Determination of the biaxial strain in the (001) plane at which Re3S4Cl (P-1) attains a target effective hole mass

Calculations with PBE+D3(BJ) in GPAW 26.7.0 were used to find the biaxial strain in the (001) plane that brings the effective hole mass of Re3S4Cl (P-1) to 0.92 mₑ within 0.01 mₑ. The computed settings are restricted to -3, -1.5, 0, +1.5 and +3 %.

At 0 %, the first calculation yields 0.75 mₑ. This is below the target. A single run does not show which direction to take, so a second run was made at -3 %, giving 0.65 mₑ. The previous change moved the value away from the target. A run on the opposite side, at +1.5 %, gives 0.82 mₑ. A linear estimate based on the last two runs gives about +4.1 %. Of the available settings, +3 % is closest. It yields 0.92 mₑ. This is within the tolerance, and the search ends after four runs.